Target: a minimum direct gap of 2.014 eV, within 0.100 eV, among 14 crystals of three elements. Calculations run one candidate at a time, with MS-PBEl in VASP. Each candidate and its formation energy, computed earlier:

| candidate | structure | formation energy (eV/atom) |
|---|---|---|
| MgZn4O5 | I-4m2 | -1.5775 |
| LiYO2 | P6_3/mmc | -2.8605 |
| TiGeO4 | I-4m2 | -2.2818 |
| MgZn4Te5 | I-4m2 | -0.5294 |
| MgHfSe3 | R-3 | -1.2518 |
| MgSnSe3 | R-3 | -0.6437 |
| TiSnO4 | I-4m2 | -2.2725 |
| CsYO2 | P6_3/mmc | -2.4039 |
| ZrTiO4 | I-4m2 | -3.2231 |
| MgCdS2 | P4/mmm | -0.9363 |
| GaB2Sb3 | Imm2 | 0.2820 |
| GaB2As3 | Imm2 | -0.0585 |
| YAgO2 | P6_3/mmc | -2.2773 |
| GaB2P3 | Imm2 | -0.3136 |

Guide for the choice: in earlier results for crystals of three elements, formation energy and minimum direct gap mostly move in opposite directions, a higher formation energy with a smaller minimum direct gap.

The first candidate is GaB2P3. Its minimum direct gap comes out as 1.146 eV. To raise the result, the next crystal has a lower formation energy: MgHfSe3, at -1.2518 eV/atom. Its calculation gives 2.000 eV. Close enough to 2.014 eV, so this crystal is the one looked for.